Using PBE in Quantum ESPRESSO, I searched for the biaxial strain in the (001) plane at which GaN (zinc blende) has an electronic permittivity of 6.22, with a tolerance of 0.01. Only a fixed set of settings was available for the calculations, namely -0.75, 0, +0.75 and +1.5 %, so the answer has to be one of these.

A first run was made at 0 %, and the result is 6.16. Since this is too low and a single run gives no direction, a second run followed at −0.75 %, giving 6.11. A linear estimate from the last two runs puts the target at roughly +0.90 %, so the next run was at +0.75 %, the closest setting available. It gives 6.22. Since this is within the tolerance, the search stopped at this point, having taken three runs.